We want to find the thickness of a film with (110) faces at which the electron affinity of H4BrN (P-43m) comes to 1.887 eV, to within 0.005 eV, and use PBE+D3(BJ) calculations in VASP for this purpose. Before these calculations, the structures were relaxed with a different method, r2SCAN. It is worth keeping in mind that the runs are limited to a fixed set of settings, namely 5.6, 8.4, 11.2 and 14 Å.

The first run, at 14 Å, gives 1.794 eV.

Since the first run, made at the end of the range, gave a value that was too low, every setting that could raise it lies on the same side. We take 11.2 Å next and find 1.825 eV.

That step was not large enough, although the direction was correct. At 5.6 Å, further along, the result is 1.890 eV.

This agrees with the target within the tolerance, which concludes the search.